Searching crystals that contain aluminium for a target shear modulus

This search targets a shear modulus of 33.0 GPa (within 0.4 GPa) among 12 crystals that contain aluminium. I calculate candidates one by one with GFN1-xTB in tblite 0.8.0. For each candidate, earlier calculations provide the mean nearest-neighbour distance, which I list below.

| candidate | structure | mean nearest-neighbour distance (Å) |
|---|---|---|
| AlGa2As2P | I-4m2 | 2.4341 |
| Al4GaInP6 | C222 | 2.4168 |
| AlP | wurtzite | 2.4067 |
| Al4GaAs5 | Cm | 2.4186 |
| Al5In3P8 | Cm | 2.4223 |
| AlGaInAs3 | Fdd2 | 2.4388 |
| Al8As7P | Pmm2 | 2.4021 |
| Al3GaP4 | Pm | 2.4036 |
| Al4Ga4P7N | Cm | 2.3201 |
| Al8As5P3 | Pm | 2.3909 |
| Al5GaAs4P2 | Cm | 2.3879 |
| Al6GaBP8 | F-43m | 2.3169 |

Among crystals that contain aluminium, a larger mean nearest-neighbour distance has mostly gone with a lower shear modulus in earlier results, and I rely on this to choose among the candidates.

For the first candidate, Al8As5P3, the calculation gives 31.5 GPa. The value lies below the target, so I select Al5GaAs4P2, with a smaller mean nearest-neighbour distance of 2.3879 Å. I find 31.7 GPa. Since the value is too low, the next candidate should have a smaller mean nearest-neighbour distance. I take Al4Ga4P7N (2.3201 Å), which yields 37.7 GPa. I stopped the search once no untried candidate remained with mean nearest-neighbour distance between 2.3201 Å and 2.3879 Å, the range implied by my results and by the search rule. In total I made three runs. The closest I came was Al5GaAs4P2's 31.7 GPa.